The task is to pick, from 10 crystals that contain aluminium, a crystal whose minimum direct gap is 3.269 eV, give or take 0.200 eV. Each candidate is calculated in turn with PBE0@PBE, using GPAW. The atomic positions and cell shapes come from an earlier relaxation with r2SCAN.

For each candidate, the mean atomic mass is already available. The table below lists it.

\begin{tabular}{lrr}
\hline
candidate & structure & mean atomic mass (u) \\
\hline
Al2Ga3Sb5 & Imm2 & 87.2 \\
LaAlO3 & I4/mcm & 42.8 \\
Al2SiO5 & Pnnm & 20.3 \\
GaAlN2 & Cm & 31.2 \\
LaAl2BiO6 & I-42m & 49.8 \\
Al2AsP & P-4m2 & 40.0 \\
Al4SbAs2P & P3m1 & 51.3 \\
Al2SbP & R3m & 51.7 \\
Al3SbAs2 & P3m1 & 58.8 \\
Al2O3 & R3m & 20.4 \\
\hline
\end{tabular}

Earlier results for crystals that contain aluminium show that those with a higher mean atomic mass mostly have a smaller minimum direct gap. We can use this to guide our choice among the candidates. The first candidate is LaAl2BiO6. Its minimum direct gap comes out as 4.817 eV. Since the value exceeds the target, the next candidate should have a higher mean atomic mass. The calculation for Al3SbAs2, whose mean atomic mass is 58.8 u, gives 1.721 eV. A linear estimate from the last two results suggests a mean atomic mass of about 54.3 u. Among the crystals still left, Al2SbP is nearest, at 51.7 u. Its result is 1.752 eV. Too low, so next comes Al4SbAs2P with a lower mean atomic mass of 51.3 u, giving 1.862 eV. Here the search stops without a result. If we follow the rule that guided it and look at the values gathered so far, the mean atomic mass we are after should be between 49.8 u and 51.3 u. No untried candidate sits inside those bounds. Of all the crystals we computed in four runs, Al4SbAs2P came closest, with a value of 1.862 eV.